## A search over strain along [001] under uniaxial stress for a target minimum direct gap of MgZnO2 (Pmn2_1)

Using optB88-vdW in VASP 6.6.1, we look for the strain along [001] under uniaxial stress at which the minimum direct gap of MgZnO2 (Pmn2_1) comes to 1.926 eV, with a tolerance of 0.007 eV. For the geometry, we rely on a prior relaxation with PBE. The calculations are possible at -1.5, 0, +1.5 and +3 % and at no other setting.

The first run, at 0 %, gives 1.880 eV. This is too low, and one run does not show which way to move, so we make a second run at +1.5 %. It gives 1.831 eV. From a linear estimate based on the last two runs, we expect the target near −1.4 %. We run at −1.5 %, the closest available setting, and obtain 1.925 eV. This lies within the tolerance of the target, so the search ends after three runs.

To keep track of the steps, the table below sets out every run in the order in which it happens.

```
strain (%)  minimum direct gap (eV)
0                             1.880
1.5                           1.831
−1.5                          1.925
```